Which of 10 crystals of three elements has a minimum direct gap of 5.91 eV, within 0.20 eV? I calculate the minimum direct gap candidate by candidate with G0W0@PBE in VASP. Before these calculations, I had relaxed the crystal structures with PBEsol. The mean atomic mass is already known for each candidate:

| candidate | structure | mean atomic mass (u) |
|---|---|---|
| AlGa2As3 | I-4m2 | 65.2 |
| Mg4As2S | P-6m2 | 39.9 |
| Sr3PN | Pm-3m | 61.6 |
| NaLiH2 | P4/mmm | 8.0 |
| MgZnTe2 | P3m1 | 86.2 |
| Ag2SiF6 | Fm-3m | 39.8 |
| ScAl3N4 | P3m1 | 22.7 |
| HfTiO4 | I4_1md | 48.4 |
| ZnCdSe2 | R3m | 83.9 |
| Cs2PdI6 | I4/mmm | 126.0 |

Guide for the search: among crystals of three elements, earlier results show that a higher mean atomic mass mostly comes with a smaller minimum direct gap.

Run 1: ZnCdSe2, with a minimum direct gap of 1.55 eV.

The value is below the target. I move to NaLiH2, whose mean atomic mass is lower (8.0 u), and obtain 6.02 eV.

The result is close enough to 5.91 eV, so this crystal is my answer.